# Ge3Sn3N8 (Imm2): adjusting share of Ge replaced by Si to obtain a required lattice parameter a

For Ge3Sn3N8 (Imm2), the question is which share of Ge replaced by Si yields a lattice parameter a of 5.9957 Å, within 0.0080 Å. The answer is sought through r2SCAN calculations performed with the unnamed code. Results can be obtained at 0, 33.3, 66.7 and 100 %. Intermediate or additional settings are not available.

The first run, at 0 %, gives 6.0959 Å. An extreme setting was used for the first run, and the resulting value exceeded the target. The remaining settings all lie on one side of it. Of these, 66.7 % came next and gave 5.9906 Å. This lies within the tolerance, and the search ends here. Interpolation between the calculated points gives about 63.5 % for a value of exactly 5.9957 Å.